Minimum direct gap across crystals that contain magnesium and choice of a crystal with the wanted value

Among 11 crystals that contain magnesium, one with a minimum direct gap of 1.640 eV to within 0.200 eV was sought. Candidates were calculated one at a time with r2SCAN in VASP 6.6.1. Structural relaxation had been carried out separately with PBEsol, prior to the calculations reported here. The mean atomic mass is already known for every candidate and is listed below.

| candidate | mean atomic mass (u) |
|---|---|
| NaMgHI2 (P2/m) | 60.4 |
| MgSiO3 (R-3) | 20.1 |
| MgZnCd2S4 (P3m1) | 55.3 |
| MgTi2ZnO6 (Cm) | 28.1 |
| MgPb3S4 (R-3m) | 96.8 |
| LiMgF3 (cubic perovskite) | 17.6 |
| MgSc2Se4 (spinel) | 61.4 |
| Mg3ZnO4 (P4/mmm) | 25.3 |
| Mg2HfTiO6 (P4mm) | 37.1 |
| MgSnO2 (R-3m) | 43.8 |
| MgZn3O4 (Imm2) | 35.6 |

Earlier results for crystals that contain magnesium show that those with a higher mean atomic mass mostly have a smaller minimum direct gap. This trend guided the choice of candidates.

Calculation starts with MgZn3O4, which gives 2.023 eV.

The value lies above the target. The search therefore moves to Mg2HfTiO6, whose mean atomic mass of 37.1 u is higher, and obtains 3.609 eV.

Contrary to the rule of thumb, the value for Mg2HfTiO6 lies further from the target, which indicates that the mean atomic mass alone does not decide the outcome. As the value is above the target, NaMgHI2 is chosen next for its higher mean atomic mass of 60.4 u, and it gives 3.716 eV.

This step, to NaMgHI2, took the result away from the target despite the rule of thumb, and the mean atomic mass is therefore not all that matters. As the value is above the target, MgPb3S4 is chosen next for its higher mean atomic mass of 96.8 u, and it gives 0.941 eV.

Since the value is below the target, the next choice is MgSc2Se4, whose mean atomic mass is lower at 61.4 u. The result is 1.524 eV.

The search thus ends with this crystal, which meets the target within the tolerance.